## Finding a target Fermi velocity in crystals that contain phosphorus

We search 11 crystals that contain phosphorus for one with a Fermi velocity of 3.582 ×10⁵ m/s, within 0.400 ×10⁵ m/s. Each candidate is calculated separately with WC in FLEUR. The relaxed structures come from r2SCAN. Known values of the mean atomic mass for the candidates:

```
candidate  structure  mean atomic mass (u)
Zn2PBr         P-6m2                 60.41
Al2SbP        P4/mmm                 51.67
ScP2          P6/mmm                 35.63
SnP        rock salt                 74.84
BP         NiAs type                 20.89
TaNbAsP         Imm2                 94.94
MoP        NiAs type                 63.46
ZrP2          P6/mmm                 51.06
BP           WC type                 20.89
AlP        NiAs type                 28.98
MoP          WC type                 63.46
```

In crystals that contain phosphorus, a lower Fermi velocity mostly goes with a higher mean atomic mass, according to earlier results. This guides the search.

We calculate BP (WC type) first and get 14.296 ×10⁵ m/s.

Too high. Next is TaNbAsP, whose mean atomic mass is higher, at 94.94 u. The result is 3.383 ×10⁵ m/s.

This crystal fits, and the search is done after two runs.